Goal: find the strain along [110] under uniaxial stress at which the mean nearest-neighbour distance of TiAl3 (Cu3Au type) reaches 2.74 Å, within 0.01 Å. Calculations with r2SCAN in VASP 6.6.1 are used to answer this. We can run at -3, -2, -1 and 0 %, with nothing in between.

At 0 %, the first calculation returns 2.80 Å.

With the value too high and the fact that stretching a crystal usually moves its atoms apart, −2 % is the next setting to run. It yields 2.74 Å.

This meets the tolerance. Search finished.